## The pressure that gives CoSi2 (fluorite) a chosen change in volume per atom

For CoSi2 (fluorite), the change in volume per atom depends on pressure. The aim is a value of −8.111 %, within 0.300 %. The calculations are done with PBEsol in the unnamed plane-wave code. The settings at which a calculation may be performed are restricted to 5, 10, 15 and 20 GPa.

The search begins at 5 GPa. There the value is −2.405 %. The first value was too high. It came from a setting at the end of the range. Every other setting lies on the same side. We try 10 GPa and get −4.533 %. The last two runs give a straight line. That line hits the target at roughly 18.4 GPa. So the next run is at 20 GPa. It yields −8.168 %. The run at 20 GPa gives −8.168 %. This meets the target of −8.111 %. The search took three runs.